Among 10 crystals with the half-Heusler structure that contain tin, I look for one with a bulk modulus of 110.30 GPa, within 2.00 GPa, calculating one candidate at a time with PBEsol in the unnamed code.

From earlier calculations, the candidates have the following values of volume per atom.

```
candidate  volume per atom (Å³)
ScAuSn                   22.053
MgZnSn                   21.436
ThPtSn                   25.480
InAuSn                   23.965
CuAgSn                   18.685
ThPdSn                   25.196
ThNiSn                   22.863
YPtSn                    23.588
MgAgSn                   22.332
InCuSn                   21.026
```

I let earlier results for crystals with the half-Heusler structure that contain tin guide the choice. In those, the bulk modulus is mostly higher where the volume per atom is larger.

I start with CuAgSn, which gives 93.30 GPa. The result falls short, so a crystal with a larger volume per atom comes next. For MgZnSn (21.436 Å³) I get 55.09 GPa. MgZnSn goes the wrong way, contrary to the rule of thumb. The volume per atom alone does not decide the result. Since the result lies below the target, I pick ThPtSn, whose volume per atom is larger at 25.480 Å³. It gives 120.42 GPa. A linear estimate places the target at a volume per atom near 24.854 Å³. Among the remaining crystals, ThPdSn with 25.196 Å³ is closest. It gives 109.23 GPa. It falls within the tolerance, so this crystal is the one, found after four runs.